At which strain along [100] under uniaxial stress does the band gap of Mo4Se7S (Pm) come to 0.90 eV, within a tolerance of 0.01 eV? Calculations with r2SCAN+D3(BJ), carried out in the unnamed code, are used to answer this. Runs were possible at -2, -1, 0, +1 and +2 % only, and the discussion below is confined to these settings.

As a starting point, the calculation at 0 % gives 0.94 eV.

The value lies above the target. To establish the direction of the dependence, the calculation is repeated at +1 %, where the result is 0.90 eV.

The target is reached at +1 %, with a value of 0.90 eV, after two runs.